For TiTa8AlC6 (P-6m2), the question is which biaxial strain in the (0001) plane gives a density of 13.18 g/cm³, within 0.03 g/cm³. Calculations with PBEsol, run in VASP 6.6.1, are used to answer it. Keep in mind that runs exist only for -1.2, 0, +1.2 and +2.4 %, so the answer must be one of these settings.

A first calculation at 0 % yields 12.95 g/cm³. The value so far is too low. Since stretching a crystal usually lowers its density, the next setting to try is −1.2 %, which gives 13.17 g/cm³. At −1.2 % the result, 13.17 g/cm³, lies close enough to 13.18 g/cm³, and the search ends after two runs.